## Finding the thickness of a film with (11-20) faces that gives BaSi2 (P6/mmm) a wanted surface energy

For BaSi2 (P6/mmm) I look for the thickness of a film with (11-20) faces that brings the surface energy to 0.66 J/m² within 0.01 J/m². The runs are PBEsol calculations done in VASP 6.6.1. Only the settings 4.1, 6.2, 8.2 and 10.3 Å are open to calculation.

A first calculation at 6.2 Å yields 0.60 J/m².

The value is below the target. A single run does not tell me the direction, so I try 4.1 Å next and get 0.66 J/m².

This result lies close enough to 0.66 J/m², and the search ends after two runs.